This section determines, by PBE calculations in VASP 6.6.1, the strain along [110] under uniaxial stress that brings the volume per atom of Sr3Ti2O7 (I4/mmm) to 13.25 Å³ with a tolerance of 0.01 Å³. Runs may be carried out at -2.4, -1.6, -0.8 and 0 %, and at no other settings.

The first run, at -2.4 %, gives 13.09 Å³.

It is known that stretching a crystal usually gives it more volume. With the present value too low, the search therefore moves to -0.8 %, which returns 13.19 Å³.

A straight line through the last two runs reaches the target at about +0.16 %. The nearest available setting is 0 %, which gives 13.25 Å³.

This is within tolerance of the target, so the search ends here.